At which share of Pt replaced by Ni does the lattice parameter a of PtRh (R-3m) come to 2.687 Å, within 0.002 Å? This is determined from PBEsol calculations carried out in the unnamed plane-wave code. Only the settings 0, 6.25, 12.5 and 25 % are accessible to the calculations.

At 0 %, the first calculation yields 2.729 Å. The search began at an extreme of the available settings. The value obtained there was too high, which leaves only settings on one side. Of these, 12.5 % is taken next and gives 2.713 Å.

The last step went in the right direction but not far enough. The next run, at 25 %, further along, gives 2.688 Å. Since this is within the tolerance, the search terminates here, having required three runs.